The aim is to find the share of O replaced by S at which Li2SnO3 (Cmc2_1) reaches a volume per atom of 17.9 Å³, to within 0.5 Å³. We use PBEsol calculations, run in SIESTA. The workflow supports runs at 0, 16.7, 66.7, 83.3 and 100 % and at no other settings.

We start at 16.7 %, which gives 13.4 Å³. This is below the target, and one point is not enough to show which way to move. A second run at 66.7 % gives 18.0 Å³.

That is within the tolerance, so the search stops here. Between the runs, an interpolation puts exactly 17.9 Å³ at roughly 65.6 %.